### Setting the biaxial strain in the (001) plane to hit a target volume per atom for SiGe2Sn (P-4m2)

The volume per atom of SiGe2Sn (P-4m2) should come to 26.17 Å³, within 0.05 Å³. I searched for the biaxial strain in the (001) plane that does this, using RPBE in VASP 6.6.1. We can only run it at -1, 0, +1 and +2 %.

The first run, at 0 %, gave 26.51 Å³.

The value so far is too high. We know that stretching a crystal usually gives it more volume. So I tried −1 % next. It gives 26.17 Å³.

This lies within the tolerance of the target. The search took two runs.